We now ask which of 8 crystals of four elements has an effective hole mass of 0.34 mₑ, within 0.01 mₑ, calculating the effective hole mass for one candidate at a time with PBEsol+D3(BJ) in Quantum ESPRESSO. Before these calculations were made, the crystal structures had been relaxed with a different method, PBEsol.

From earlier calculations we already know the band gap of each candidate, as listed in the following table.

```
candidate   structure  band gap (eV)
La8Se7SO4          P1           2.05
Li4Mg4As3P      P-43m           1.22
Mg6TeSeS4        P3m1           1.11
ZnCd3Se2S2       Cmm2           0.79
Mg4Te2SeS          Cm           1.79
AlBSbP           P3m1           0.59
AlGaInP3         P3m1           1.07
Al2GaIn3P6       P3m1           0.81
```

Within crystals of four elements, earlier results show that a larger effective hole mass is mostly found together with a larger band gap, and we let this guide the choice.

1. Our first choice is La8Se7SO4, for which we obtain 0.74 mₑ.
2. This is too high, so a crystal with a smaller band gap is chosen next: AlGaInP3, with a band gap of 1.07 eV. It gives 0.23 mₑ.
3. By a linear estimate from the last two results, the target should lie at a band gap of about 1.28 eV. The candidate left that comes nearest is Li4Mg4As3P, with 1.22 eV, and its result is 0.30 mₑ.
4. As the last result is too low, we pick Mg4Te2SeS, whose band gap of 1.79 eV is larger, and find 0.55 mₑ.

At this point the search can go no further. The rule we have followed, together with what the calculations have shown, puts the band gap of the wanted crystal somewhere between 1.22 eV and 1.79 eV, yet none of the remaining candidates lies there. Of everything computed in the four runs, the value for Li4Mg4As3P came closest, at 0.30 mₑ.